# Finding the biaxial strain in the (0001) plane that gives SiC (P6_3mc) a chosen volume per atom

At which biaxial strain in the (0001) plane does the volume per atom of SiC (P6_3mc) reach 9.73 Å³, to within 0.06 Å³? Calculations with MS2 in VASP 6.6.1 are used to find out. The choice of settings is limited to -3, -1.5, 0, +1.5 and +3 %, and no further values can be calculated.

At +3 %, the starting point, the result is 10.87 Å³. So far the result is too high. Given that stretching a crystal usually gives it more volume, the setting on the side indicated is 0 %, and it yields 10.30 Å³.

Drawing a straight line through the last two results, we expect the target at about −3.0 %. The nearest setting we can use is −3 %. It gives 9.75 Å³. That meets the target: at −3 % the result is 9.75 Å³, found after three runs.